## Which crystal fits? A target effective electron mass among crystals that contain lead

Which of 15 crystals that contain lead has an effective electron mass of 0.313 mₑ, within 0.030 mₑ? We calculate the effective electron mass for one candidate at a time. Each run uses SCAN in VASP 6.6.1. These calculations start from structures relaxed with r2SCAN. We start from known values. The table shows the band gap of each candidate, taken from earlier calculations.

\begin{tabular}{lrr}
\hline
candidate & structure & band gap (eV) \\
\hline
SrTi2PbO6 & Amm2 & 2.731 \\
Si3Ge2PbN8 & Pm & 1.734 \\
MgZn2PbTe4 & P-4m2 & 0.935 \\
Sn9Pb3O16 & C222 & 0.412 \\
MgPb2TeSe2 & I4/mmm & 0.635 \\
BaSrZrPbO6 & F-43m & 2.860 \\
ZrHfSnPb3O9 & Pm & 3.102 \\
Ba2TiPbO6 & P4/mmm & 1.046 \\
Ge3PbO8 & C2/m & 0.827 \\
SrZr2PbO6 & P4/mmm & 3.392 \\
Nb2SnPb3O9 & Cm & 1.567 \\
CdPbTeS & R3m & 0.412 \\
CaSn2PbO6 & I-42m & 2.241 \\
SiGePbO6 & P2 & 2.030 \\
BaHfSnPbO6 & P4mm & 3.069 \\
\hline
\end{tabular}

Earlier data on crystals that contain lead help here. In these, the effective electron mass is mostly larger where the band gap is larger. This tells us which candidate to try.

SrZr2PbO6 is calculated first. Its effective electron mass is 0.829 mₑ. This is too high. So we pick a crystal with a smaller band gap: Ba2TiPbO6, with 1.046 eV. It gives 0.293 mₑ. This crystal meets the tolerance. The search ends after two runs.